Which of the 13 crystals of space group R3 has a minimum direct gap of 4.7 eV, within 0.1 eV? To answer this, candidates were calculated one after another with PW91 in GPAW 26.7.0. The structures were not relaxed in this step but had already been optimised with PBEsol.

Below, the candidates are listed together with their previously known mean atomic mass.

```
candidate,mean atomic mass (u)
ZnCdSi2O6,33.00
Li2TaVO6,34.18
ZnSi2GeO6,29.02
Al3GaO6,24.67
Y3ScO6,40.77
Li2TaNbO6,38.37
Li2NbSbO6,32.45
Li2NbAsO6,27.77
Li2NbBiO6,41.18
ScIn3O6,48.54
Li2NbVO6,25.37
MgHgGeSnO6,51.22
ScAl2GaO6,26.46
```

Earlier data for crystals of space group R3 suggest that the mean atomic mass and the minimum direct gap vary in opposite directions: where the mean atomic mass is higher, the minimum direct gap is mostly smaller. The choice of candidates followed this pattern.

For the first candidate, ZnCdSi2O6, the calculation gave 3.2 eV.

The result lies below the target. The next candidate, Al3GaO6, has a lower mean atomic mass (24.67 u) and gave 5.0 eV.

A straight line through the last two results places the target at a mean atomic mass of about 26.06 u. Of the remaining candidates, ScAl2GaO6 (26.46 u) comes closest, and it gave 4.7 eV.

This crystal thus satisfies the target of 4.7 eV and concludes the search.